Using SevenNet-l3i5 in SevenNet 0.13.0, the mean nearest-neighbour distance of 9 crystals that contain indium is calculated one at a time until one comes to 2.48 Å, within 0.01 Å.

The table below gives the known mean atomic mass of each candidate.

| candidate | structure | mean atomic mass (u) |
|---|---|---|
| Hf2InAgO6 | P4/mmm | 67.57 |
| GaInAsP | I2_12_12_1 | 72.61 |
| Y2Sc2InN5 | R3m | 45.26 |
| InCuAg2Au | R3m | 118.22 |
| GaInS3 | C2/m | 56.14 |
| AlInS3 | R32 | 47.60 |
| NaInO2 | P4mm | 42.45 |
| Sc4Al2GaInN8 | Cmmm | 33.15 |
| LuGaIn2O6 | R3 | 57.03 |

For crystals that contain indium, earlier results suggest that the mean atomic mass and the mean nearest-neighbour distance mostly rise together: a higher mean atomic mass tends to mean a larger mean nearest-neighbour distance. I chose the candidates with this in mind. I started with LuGaIn2O6, which gave 2.08 Å. Too low, so the search moved to a higher mean atomic mass. The next candidate, InCuAg2Au with 118.22 u, gave 2.81 Å. Since the result is above the target, I moved to a lower mean atomic mass and took GaInAsP (72.61 u), which gave 2.48 Å. That matches the target of 2.48 Å within the tolerance, so this is the crystal I was looking for. It took three runs to find it.